Suppose we want the mean nearest-neighbour distance of VCr2As2I2 (C2/m) to be 2.5530 Å, within 0.0010 Å. At which biaxial strain in the (001) plane does this happen? We find out through calculations with PBEsol, run in the unnamed plane-wave code. Only -1, 0, +1 and +2 % are available as settings for the runs, and any answer must be chosen from among them.

Our first calculation, at 0 %, yields 2.5459 Å. Since the result so far is too low and since stretching a crystal usually moves its atoms apart, the sensible next step is +1 %. Running it gives 2.5530 Å. With 2.5530 Å at +1 %, we have reached the target of 2.5530 Å. The search took two runs.